The aim is to find the pressure at which the density of ZnSiN2 (P-6m2) reaches 4.510 g/cm³, to within 0.020 g/cm³. The density is calculated with PBE+D3(BJ) in GPAW. Calculations are available only at the following settings: 0, 3, 6 and 12 GPa.

At 0 GPa, the first run yields 4.381 g/cm³. As the result to date is too low, and because pressure raises the density, the search moves to 3 GPa. This gives 4.503 g/cm³. That is close enough to 4.510 g/cm³, and no further runs are made. In total two runs were needed.